## Ni3Cu3Sn2 (R-3m): lattice parameter a against pressure

At which pressure does Ni3Cu3Sn2 (R-3m) have a lattice parameter a of 4.2201 Å, within 0.0060 Å? To be answered by PBE calculations in the unnamed plane-wave code. Runs are available only at 0, 5, 10 and 15 GPa.

The first calculation, at 10 GPa, gives 4.1838 Å. Value so far is too low. Since pressure usually shortens the lattice parameters, the next setting is 5 GPa, which gives 4.2243 Å. That meets the tolerance. No further runs needed. Interpolation between the bracketing runs gives about 5.52 GPa for 4.2201 Å.